### Selecting from crystals of space group R3m by minimum optical phonon frequency

Among 8 crystals of space group R3m, we look for a minimum optical phonon frequency of 94.73 cm⁻¹ within 3.00 cm⁻¹, computing each candidate with PBE in CP2K. The following table gives the volume per atom of the candidates, as obtained in earlier calculations.

```
candidate,volume per atom (Å³)
GaAlN2,11.3
ZnSnN2,14.3
Hg4Te3Se,35.7
Ge2SnPb,31.9
GaTlAsP,26.4
LiCuHBr,17.3
ScAuTe2,33.3
Si3Sn,24.2
```

Among crystals of space group R3m, a larger volume per atom has mostly gone together with a lower minimum optical phonon frequency in earlier results, and the search makes use of this.

The search opens with Ge2SnPb. Its minimum optical phonon frequency is 35.75 cm⁻¹.

This is too low, so we take a crystal with a smaller volume per atom next: Si3Sn, whose volume per atom is 24.2 Å³. It gives 80.34 cm⁻¹.

To raise the result, we pick LiCuHBr, whose volume per atom is smaller at 17.3 Å³. The calculation gives 109.37 cm⁻¹.

We end the search after three runs with no crystal found. Applied to the values obtained, the rule that guides the search requires a volume per atom between 17.3 Å³ and 24.2 Å³. All untried candidates lie outside this window. The closest value is Si3Sn's, 80.34 cm⁻¹.